Here the goal is a work function of 4.84 eV, to within 0.03 eV, among 9 films with (100) faces that contain germanium. I did the calculations one by one with PBEsol in the unnamed plane-wave code.

From earlier calculations I already had the mean nearest-neighbour distance of each candidate:

```
candidate        crystal structure   film  mean nearest-neighbour distance (Å)
NiPtSiGe(100)               Pmn2_1  3.5 Å                                 2.36
ThMn2Ge2(100)               I4/mmm  6.0 Å                                 2.50
HfPtGe2(100)                Pmn2_1  7.6 Å                                 2.59
ThGe2(100)                    Cmmm  8.0 Å                                 2.75
Ge2SnPb2C(100)               I-4m2  8.3 Å                                 2.48
TiNiGe2(100)                Pmn2_1  7.7 Å                                 2.45
LaCuAuGe2(100)               I-4m2  6.4 Å                                 2.63
Si2Ge4Sn3C(100)               Imm2  8.0 Å                                 2.28
NiPd2IrGe2(100)             P4/nmm  7.4 Å                                 2.42
```

I chose the next candidate using a trend from earlier results: for films with (100) faces that contain germanium, a larger mean nearest-neighbour distance mostly means a smaller work function.

1. I began with HfPtGe2(100). Its work function comes out at 4.43 eV.
2. The value is too low, so NiPd2IrGe2(100) is tried next for its smaller mean nearest-neighbour distance of 2.42 Å. It gives 4.80 eV.
3. A straight line through the last two results puts the target at a mean nearest-neighbour distance of about 2.40 Å. Of the candidates left, NiPtSiGe(100) comes nearest with 2.36 Å, and it gives 4.83 eV.

So this crystal is the answer, after three runs.